**A search among crystals of space group I-42d for a given minimum direct gap**

We search 13 crystals of space group I-42d for a minimum direct gap of 2.2 eV. The tolerance is 0.1 eV. Candidates are calculated one after the other with LAK in VASP. Structural relaxation was done separately, with r2SCAN.

For each candidate, the known mean atomic mass is given below.

| candidate | mean atomic mass (u) |
|---|---|
| Ti2GaPt2Sb | 112.90 |
| Si2GeC | 35.20 |
| GaAgTe2 | 108.20 |
| AgGaS2 | 60.43 |
| SiPbP2 | 74.31 |
| ZnGeP2 | 49.99 |
| CdSiP2 | 50.61 |
| InAgSe2 | 95.16 |
| InCuSe2 | 84.08 |
| ZnSnP2 | 61.51 |
| ZnBeS2 | 34.63 |
| InAlN2 | 42.45 |
| BSi2As | 35.48 |

Earlier results for crystals of space group I-42d show that a higher mean atomic mass mostly goes with a smaller minimum direct gap. This guides the choice.

1. First, InCuSe2: the minimum direct gap is 0.4 eV.
2. Below the target, the search moves to a lower mean atomic mass and takes ZnBeS2 (34.63 u). This gives 4.0 eV.
3. A straight line gives about 59.35 u for the mean atomic mass. Among the remaining crystals, AgGaS2 (60.43 u) is nearest. The result is 2.0 eV.
4. Since the value is too low, we try CdSiP2. Its mean atomic mass of 50.61 u is lower. The result is 1.9 eV.
5. The value for CdSiP2 moved away from the target. Thus mean atomic mass is not the only factor. We go on. Since the value is too low, we try InAlN2. Its mean atomic mass of 42.45 u is lower. The result is 2.2 eV.

This crystal is the one sought, and the search stops.